# A search among crystals of space group Cmmm for a given maximum zone-centre phonon frequency without LO shift

Calculations with PBEsol in the unnamed plane-wave code are made one candidate at a time to find which of 13 crystals of space group Cmmm has a maximum zone-centre phonon frequency without LO shift of 597 cm⁻¹, within 20 cm⁻¹.

Values of volume per atom for all candidates are available from previous calculations:

```
candidate   volume per atom (Å³)
RbKAl2Cl8                  25.91
Ba3HfTi2O9                 13.13
Sr3Zr2TiO9                 13.35
Y3HfN4                     13.39
Al7Ir                      15.09
RbKAl2H8                   11.84
Zr2VWO8                    11.82
Al3Pt5                     14.42
ZrTiN                      13.85
AlW                        15.07
AlRe2B2                    10.52
Ta3VC4                     10.47
TaSbSe4                    26.31
```

In earlier results for crystals of space group Cmmm, the maximum zone-centre phonon frequency without LO shift is mostly lower when the volume per atom is larger. This relation is used to select the next candidate.

First, RbKAl2Cl8 is calculated. Its maximum zone-centre phonon frequency without LO shift is 400 cm⁻¹.

The result is too low. The next candidate, AlW, has a smaller volume per atom (15.07 Å³) and gives 356 cm⁻¹.

For AlW, the result departed from the target, in contrast to the expected trend. This shows that the volume per atom alone does not decide the result. The search continues. With the result too low, the search turns to a smaller volume per atom. RbKAl2H8, with 11.84 Å³, gives 1760 cm⁻¹.

The linear estimate from the last two results is a volume per atom of about 14.52 Å³. Al3Pt5, with 14.42 Å³, is the nearest remaining candidate. Its result is 370 cm⁻¹.

From a straight line through the last two results, the target corresponds to a volume per atom of about 14.00 Å³. The nearest candidate left is ZrTiN, with 13.85 Å³. It gives 595 cm⁻¹.

The search ends here, since this crystal meets the target within the tolerance.